### A search among crystals of space group P4/mmm that contain oxygen for a chosen density

Goal: a density of 4.327 g/cm³, to within 0.200 g/cm³. The candidates are 14 crystals of space group P4/mmm that contain oxygen. PBEsol calculations in Quantum ESPRESSO are run for one at a time.

For every candidate, the mean atomic mass is known in advance:

| candidate | mean atomic mass (u) |
|---|---|
| K3Bi2SbO9 | 53.40 |
| BaHfFe2O6 | 52.35 |
| ScVCd2O6 | 41.67 |
| Ba2YBiO6 | 66.85 |
| BaTiSO2 | 49.85 |
| SrCoAsO2 | 50.69 |
| ZnAl2SiO6 | 24.34 |
| TaPb2BiO6 | 90.03 |
| Ti2SiPbO6 | 42.70 |
| Ba2NbRuO6 | 56.46 |
| Ca2ZrTiO6 | 31.52 |
| Sr3Fe2CoO6 | 44.12 |
| TiAl2PbO6 | 40.50 |
| La2AlGaO6 | 47.05 |

For crystals of space group P4/mmm that contain oxygen, earlier results help. When the mean atomic mass is higher, the density is mostly higher as well. The choice follows this trend.

The search begins with Ba2YBiO6. It gives 6.995 g/cm³. Above target, so the search turns to a lower mean atomic mass. TiAl2PbO6 has 40.50 u and gives 6.753 g/cm³. That is too high. So a crystal with a lower mean atomic mass comes next: ZnAl2SiO6, whose mean atomic mass is 24.34 u. It gives 4.216 g/cm³. The result matches 4.327 g/cm³ within the tolerance. The search among the crystals stops here.